To find where the volume per atom of CoNiGe4 (R-3m) comes to 14.792 Å³, within 0.005 Å³, we vary the strain along [0001] under uniaxial stress and calculate each setting with PBEsol in VASP 6.6.1. Each candidate setting must come from this list: -1, -0.5, 0, +0.5 and +1 %.

The search opens at +0.5 % with a result of 14.816 Å³. The value so far is too high. Since stretching a crystal usually gives it more volume, the next run moves to −0.5 %, which gives 14.766 Å³. A linear estimate places the target around +0.02 %. We take the nearest setting, 0 %, and obtain 14.792 Å³. This result lies close enough to the target of 14.792 Å³, and the search ends after three runs.

The table that follows brings the runs together in the order in which we performed them.

```
strain (%)  volume per atom (Å³)
0.5                       14.816
−0.5                      14.766
0                         14.792
```